Selecting from films that contain sodium by ionisation energy

The search covers 15 films that contain sodium. Sought: an ionisation energy of 6.62 eV within 0.10 eV, calculated with PBEsol in Quantum ESPRESSO 7.5, one candidate per run. Candidates and their band gap from prior calculations:

```
candidate,crystal structure,film,band gap (eV)
NaCl(001),rock salt,14.0 Å,5.006
Na2PdC2(11-20),P-3m1,4.5 Å,1.232
Na5BrCl4(11-20),R-3m,6.0 Å,3.813
Na3Cu2F5(110),I4/mmm,9.5 Å,0.596
KNaH2(001),–,"11 Å, Na at the surface",2.758
NaHO(010),P2_1/m,8.4 Å,2.730
Na3LiS4(11-20),P-6m2,4.3 Å,1.627
NaSbO3(11-20),R-3,8.0 Å,1.947
NaVO3(001),C2/c,11.1 Å,2.999
K4NaCl5(010),Immm,9.2 Å,4.945
NaBH4(001),P4_2/nmc,14.5 Å,5.823
NaLiAsPN4(100),I-4,9.9 Å,1.292
Na3VO4(100),I-42m,7.5 Å,2.163
Na2Mg2SbAs(110),Pmma,9.0 Å,0.897
NaLaO2(11-20),R-3m,7.3 Å,2.441
```

Guide for the search: in films that contain sodium, earlier results pair a larger band gap mostly with a higher ionisation energy.

First run on NaHO(010): 4.24 eV. Being below the target, this result points to a crystal with a larger band gap. NaCl(001), whose band gap is 5.006 eV, gives 6.69 eV. The target was 6.62 eV, and this crystal meets it. Search stopped after two runs.